Which of 15 crystals that contain chlorine has a band gap of 2.49 eV, within 0.20 eV? The candidates are calculated one by one with PBE0@PBE in GPAW 26.7.0. The crystal structures used here had previously been relaxed with PBE. The following table gives the mean atomic mass of every candidate, which is known in advance.

\begin{tabular}{lrr}
\hline
candidate & structure & mean atomic mass (u) \\
\hline
Rb2BrCl & P4/mmm & 71.57 \\
CdHg3Sb4S8Cl4 & Pm & 79.97 \\
Rb3BrCl2 & P-3m1 & 67.87 \\
Cs2CdCl3F & I4mm & 71.94 \\
Cs4TaBiCl12 & R-3m & 74.83 \\
K3BrCl2 & P-3m1 & 44.68 \\
NaCl & rock salt & 29.22 \\
Ba3CaCl4F4 & I4mm & 55.82 \\
Cs2Zn2Br3Cl3 & P-6m2 & 74.26 \\
Na3Ag2Cl5 & C2/m & 46.20 \\
Sr2ClF3 & R3m & 44.61 \\
LaY3Cl12 & P-6 & 51.94 \\
KClO4 & Pnma & 23.09 \\
NaCl & zinc blende & 29.22 \\
HgSbS2Cl & Pnma & 84.38 \\
\hline
\end{tabular}

The choice is guided by earlier results for crystals that contain chlorine, in which those with a higher mean atomic mass mostly have a smaller band gap.

For Na3Ag2Cl5, the first candidate, the calculated band gap is 4.79 eV.

With the value too high, Rb2BrCl is chosen next for its higher mean atomic mass of 71.57 u. Its result is 5.99 eV.

The value obtained for Rb2BrCl departs from the target rather than approaching it. This shows that the mean atomic mass is not the only relevant factor, and further candidates are considered. Since the value is too high, a candidate with a higher mean atomic mass follows, namely CdHg3Sb4S8Cl4 with 79.97 u. The calculation gives 2.68 eV.

This crystal is therefore the one sought, and the search ends.